### Finding the share of In replaced by Al that gives Ga2In3P5 (I-4m2) its target lattice parameter c

For Ga2In3P5 (I-4m2), we are looking for the share of In replaced by Al that gives a lattice parameter c of 27.731 Å within 0.070 Å. Each run is a PET-OMAD-S calculation in UPET. Runs are only possible at 0, 33.3, 66.7 and 100 %.

At 100 %, the starting point, the result is 27.280 Å.

A value that is too low from the very end of the range narrows things down to one side. Our next run therefore used 66.7 %, and it returned 27.769 Å. With that inside the tolerance, we can stop. The search used two runs altogether.